Target: volume per atom of TiSi2O6 (C2) equal to 15.018 Å³ (tolerance 0.040 Å³). Varied: biaxial strain in the (100) plane. Method: PBE, SIESTA 5.4.2. Calculations are available only at -1, 0, +1 and +2 %.

The first run, at 0 %, gives 14.543 Å³. +2 % is chosen next. The value so far is too low, and stretching a crystal usually gives it more volume. The run with +2 % gives 15.022 Å³. The result matches 15.018 Å³ within the tolerance. The search ends after two runs. An exact value of 15.018 Å³ corresponds, by interpolation, to about +1.98 %.